Problem: determine the biaxial strain in the (0001) plane that gives ZrSnSe3S (P3m1) a density of 5.64 g/cm³ ± 0.01 g/cm³. Method: LDA, as run in SIESTA. For this question, the available settings are -1, 0, +1 and +2 % only.

The search starts at 0 %. The result there is 5.57 g/cm³. So far the value is too low. It is known that stretching a crystal usually lowers its density. The search therefore moves to -1 %, with the result 5.64 g/cm³. Since this value is within the tolerance, no further run is needed. In total, the search took two runs.